Finding the strain along [1-100] under uniaxial stress at which CoO (R-3m) has the required density

The aim is to find the strain along [1-100] under uniaxial stress at which the density of CoO (R-3m) comes to 7.212 g/cm³, within 0.007 g/cm³, using PBEsol calculations in VASP 6.6.1. Calculations can be carried out only at the following settings: -2.4, -1.2, 0, +1.2 and +2.4 %.

The first run, at -1.2 %, gives 7.170 g/cm³.

So far the result is too low, and stretching a crystal usually lowers its density. This points to -2.4 % as the next setting, which yields 7.208 g/cm³.

With 7.208 g/cm³, the run at -2.4 % meets the target. In total, two runs were made.